Matching a chosen density within a set of crystals of space group P4/mmm that contain oxygen

Which of these 10 crystals of space group P4/mmm that contain oxygen reaches a density of 6.585 g/cm³, to within 0.100 g/cm³? To find out, we run PBE calculations in Quantum ESPRESSO, one crystal after another.

The table below lists the mean atomic mass of each candidate, which is already known.

```
candidate  mean atomic mass (u)
KScHf2O6                   53.7
Y2TiAlO6                   34.9
LiCoO2                     24.5
SrRu2PbO6                  59.3
LiZr2AlO6                  31.2
Hf2InAgO6                  67.6
CaZr2SnO6                  43.7
MgFeO2                     28.0
ScVSn2O6                   42.9
Ca2TaInO6                  47.2
```

Among crystals of space group P4/mmm that contain oxygen, a higher mean atomic mass has mostly gone with a higher density in earlier results, and the search uses this to choose candidates. To begin, we calculate SrRu2PbO6 and obtain 7.835 g/cm³. Too high, so we pick a candidate with a lower mean atomic mass. Ca2TaInO6 has 47.2 u and gives 5.739 g/cm³. The last two results, joined by a straight line, point to a mean atomic mass near 52.1 u. Running KScHf2O6, whose mean atomic mass of 53.7 u is the nearest among those left, gives 6.621 g/cm³. Since the value is within the tolerance, this is the crystal the search was meant to find.